For GaAlAs2 (P-4m2), the biaxial strain in the (001) plane is sought at which its maximum zone-centre phonon frequency without LO shift comes to 315.0 cm⁻¹, within 1.0 cm⁻¹, by means of GFN1-xTB calculations performed with tblite. Calculations are available only at -2, -1, 0, +1 and +2 %, so the answer can be given only in terms of these settings.

The search begins at 0 %, where the calculation yields 328.3 cm⁻¹. With the value too high and only one point available, it is unclear which way the setting should move, so a further run is made at +1 %, where the result is 321.8 cm⁻¹. A linear estimate from the two latest runs gives about +2.0 % for the target, and the nearest available setting, +2 %, produces 315.3 cm⁻¹. This lies within the tolerance of the target, and the search therefore ends here.